We seek the share of Sb replaced by P that brings the Debye temperature of GaSb (zinc blende) to 255.45 K, within 9.00 K, using PBEsol calculations in VASP. Restriction: the setting is limited to 0, 25, 50, 75 and 100 %.

First run, at 100 %: 434.06 K. Since the first run already sat at an end of the range and came out too high, every remaining candidate lies on one side of it. Next: 50 %. Result: 316.69 K.

A straight line through the last two runs reaches the target at about 24 %. The nearest available setting is 25 %, which gives 281.22 K. By a straight line through the last two points, the target lies at about 7 %. Next run at 0 %, the nearest possible setting, gives 252.93 K. This is close enough to the target, and the search ends here after four runs.

Table of runs, in the order performed:

| share replaced (%) | elastic Debye temperature (K) |
|---|---|
| 100 | 434.06 |
| 50 | 316.69 |
| 25 | 281.22 |
| 0 | 252.93 |